### Finding the strain along [100] under uniaxial stress that gives ZrTiPb2O6 (I4mm) the wanted minimum direct gap

For ZrTiPb2O6 (I4mm), we search for the strain along [100] under uniaxial stress that gives a minimum direct gap of 2.55 eV, within 0.01 eV. Each run uses LDA in CP2K. We relax the crystal structures with PBE before these calculations. Only -1, 0, +1 and +2 % are available as settings for the runs.

The first run, at 0 %, gives 2.64 eV.

This is too high, and one run does not show which way to go, so we try +2 % next. It gives 2.42 eV.

The linear estimate from the last two runs points to about +0.8 %, so we run the nearest setting, +1 %, and get 2.55 eV.

That is within the tolerance, so no further runs are needed.